Among 11 antimony-doped crystals, we look for one with a maximum gap near the Fermi level of 1.660 eV, within 0.060 eV. Each candidate is calculated in turn, using PBE in VASP 6.6.1. For reference, the table below lists the change in volume per atom of every candidate, taken from earlier calculations.

```
candidate  crystal structure                                                                defect  change in volume (%)
AlGa4As4P                R3m                                            Sb-doped, cell of 30 atoms                   1.7
HfSnSe2S2                 C2                                            Sb-doped, cell of 30 atoms                   1.0
Li4TiO4                 Cmcm                                            Sb-doped, cell of 36 atoms                   2.2
MgHg4S5                  R3m                                            Sb-doped, cell of 30 atoms                   0.8
MgZnSn2O6                 R3                                            Sb-doped, cell of 40 atoms                   1.0
Si3SnO8                 C2/m                                            Sb-doped, cell of 36 atoms                   5.8
CdHgTeS                 Pmm2                                            Sb-doped, cell of 32 atoms                   1.2
GeTe                     R3m  Sb-doped, +1.6% biaxial strain in the (0001) plane, cell of 32 atoms                  -1.0
Cd4Te3Se               P-43m                                            Sb-doped, cell of 32 atoms                  -0.2
B2TeS2                I4_1md                                            Sb-doped, cell of 30 atoms                   3.4
Zn3TeSeS                P3m1                                            Sb-doped, cell of 36 atoms                   0.8
```

The choice is guided by what earlier results show for antimony-doped crystals, namely that a larger change in volume per atom mostly comes with a larger maximum gap near the Fermi level. We calculate Sb-doped B2TeS2 first and obtain 0.788 eV. Too low. The next candidate, Sb-doped Si3SnO8, has a larger change in volume per atom (5.8 %) and gives 1.683 eV. The search is therefore over: this crystal meets the requirement.